## The density of BN (Fmm2) as a function of biaxial strain in the (010) plane

We look for the biaxial strain in the (010) plane that brings the density of BN (Fmm2) to 2.32 g/cm³, to within 0.01 g/cm³, calculating with GFN1-xTB in tblite. The settings available for the runs were -2.4, -1.2, 0, +1.2 and +2.4 %, and no others.

The search begins at −1.2 %, with a result of 2.27 g/cm³.

The value so far is too low. Since stretching a crystal usually lowers its density, the next setting should lie on the side that corrects this, so we try −2.4 %, which gives 2.32 g/cm³.

That is close enough to the target of 2.32 g/cm³, and the search stops after two runs.